Worked example: the strain along [100] under uniaxial stress at which Ta3NbO10 (P1) reaches a given band gap

We wish to know the strain along [100] under uniaxial stress at which the band gap of Ta3NbO10 (P1) comes to 3.364 eV, give or take 0.007 eV. Calculations with r2SCAN, carried out in GPAW, will settle the question. Runs are available at -3, -1.5, 0, +1.5 and +3 % only, so the answer must be sought among these settings.

We begin at 0 % and obtain 3.409 eV. This is too high, and a single run cannot tell us which way to go, so a second run is made at -3 %. It gives 3.316 eV. From a linear estimate, about -1.5 % should hit the target. The closest available setting is -1.5 %, and its result is 3.363 eV. This lies within the tolerance, so we are finished after three runs.